We have 11 crystals of three elements to choose from. We want one with a formation energy of -1.32 eV/atom, give or take 0.07 eV/atom. Each candidate is calculated in turn with PBE+U in VASP 6.6.1. We do not need to calculate the mean atomic mass. It is known for all candidates:

```
candidate,structure,mean atomic mass (u)
V2OsO6,P4_2/mnm,43.12
NiAg4O3,C2/c,67.27
GdFeB4,Pbam,42.72
GdIn6Au6,C2/m,156.00
CdNi3O4,P1,44.06
NdVO4,I4_1/amd,43.20
GdMg8Ni4,I4/mmm,45.11
CsCo2O3,C2/m,49.80
Mn2Ni3O8,C2/m,31.84
Fe11CuO17,Cm,32.75
Eu2ZnGe3,P-3m1,97.87
```

Earlier results for crystals of three elements show that those with a higher mean atomic mass mostly have a higher formation energy. We use this to guide the choice.

First candidate: V2OsO6. Its formation energy is -2.08 eV/atom.

That is too low. So next we pick a crystal with a higher mean atomic mass: CsCo2O3, at 49.80 u. It gives -1.31 eV/atom.

The search is over after two runs: this crystal is the one we were looking for.